# Picking a crystal from crystals of space group P3m1 that contain tin by its density

The task is to find, among 10 crystals of space group P3m1 that contain tin, one whose density is 5.4 g/cm³, within 0.2 g/cm³. Candidates are calculated one after another with r2SCAN in VASP. The mean atomic masses of all candidates are available beforehand and listed here:

```
candidate     mean atomic mass (u)
AgAu2Sn2                       148
Si4GeSn2C5                      40
Lu2Au2GeSn                     156
InAuSn                         144
InAgSn                         114
Ge2Sn                           88
Ni2Cu3Ag4Sn3                    91
InCuSn                          99
GeSn2Te2Se                     107
Si2Sn3Pb3                      129
```

Among crystals of space group P3m1 that contain tin, a higher mean atomic mass has mostly gone with a higher density in earlier results, and this guides which candidate we try. The first candidate is Si4GeSn2C5, with a density of 4.9 g/cm³. The result is below the target, which points to a crystal with a higher mean atomic mass. For Ni2Cu3Ag4Sn3, with a mean atomic mass of 91 u, the value obtained is 9.5 g/cm³. That result is too high, so a crystal with a lower mean atomic mass comes next: Ge2Sn, whose mean atomic mass is 88 u. It gives 5.4 g/cm³. The value is within the tolerance, so the search ends with this crystal after three runs.